### The basal-plane product of resistivity and mean free path of Zr (hcp) as a function of biaxial strain in the (0001) plane

The question for Zr (hcp) is which biaxial strain in the (0001) plane puts its basal-plane product of resistivity and mean free path at 16.379 ×10⁻¹⁶ Ω m², allowing 0.100 ×10⁻¹⁶ Ω m² either way. We find out with r2SCAN calculations in the unnamed code. Calculations were possible only at -1, 0, +1 and +2 %.

Starting with +2 %, we get 15.957 ×10⁻¹⁶ Ω m². Our first run used the outermost setting there is, and the value it gave is too low. That leaves just one side to explore, so we move on to 0 %, which yields 16.605 ×10⁻¹⁶ Ω m². Going by a straight line through the last two runs, the target lies at about +0.7 %. So the next run is at +1 %, the nearest possible setting, which gives 16.012 ×10⁻¹⁶ Ω m². The results for 0 % and +1 %, two neighbouring settings, bracket the target of 16.379 ×10⁻¹⁶ Ω m², but each lies outside the tolerance. The nearest is the one for 0 %, which gives 16.605 ×10⁻¹⁶ Ω m². A straight line between the two results crosses the target at about +0.4 %.